We searched among 14 crystals of four elements for one with an elastic constant C11 of 119 GPa, within 10 GPa, calculating the elastic constant C11 of one candidate at a time with MACE-MPA-0 in MACE.

From earlier calculations, the formation energy was available for all candidates, as shown here.

```
candidate           formation energy (eV/atom)
HfTa3P2C2 (P3m1)                         -0.59
Zn2Hg2SeS3 (P3m1)                        -0.43
Hf2Ti2CN (I-4m2)                         -0.95
Ta4PtSnC4 (P3m1)                          0.05
AlGa3Sb2As2 (R3m)                        -0.23
AlPb2SbO6 (P4/mmm)                       -1.77
Ca3Li3CdPb (R-3m)                        -0.14
Mg2TiSiO6 (R3)                           -2.91
AlB4PN4 (R3m)                            -0.69
In3SbAsP (P3m1)                          -0.17
Ga3CuP2Se2 (P-4m2)                       -0.46
ZrTi3TaN5 (I4mm)                         -1.58
Y2ScGaN4 (R3m)                           -1.29
CaMgAl4O8 (F-43m)                        -3.08
```

Earlier data on crystals of four elements showed a higher formation energy mostly paired with a lower elastic constant C11. The next candidate was chosen with this in mind.

The search started with Zn2Hg2SeS3. Its elastic constant C11 was 79 GPa. The last value fell short of the target, so AlB4PN4, with its lower formation energy of -0.69 eV/atom, was calculated next, giving 399 GPa. A straight line through the last two results put the target at a formation energy of about -0.46 eV/atom. Of the remaining candidates, Ga3CuP2Se2 came nearest, at -0.46 eV/atom, and gave 121 GPa. The result was within the tolerance of the target, which identified this crystal as the one sought.